Finding the pressure that gives Zr2HfTiO8 (Pmm2) the wanted lattice parameter a

At which pressure does Zr2HfTiO8 (Pmm2) have a lattice parameter a of 3.579 Å? We accept a deviation of 0.003 Å. The calculations use CHGNet 0.3.0 in the chgnet package. The available settings are 0, 3, 6 and 12 GPa. No other values can be used.

The first run is at 0 GPa. It gives 3.597 Å.

The current value is too high. Because pressure usually shortens the lattice parameters, the next setting is 3 GPa. This run gives 3.580 Å.

This is within the tolerance, so the search ends.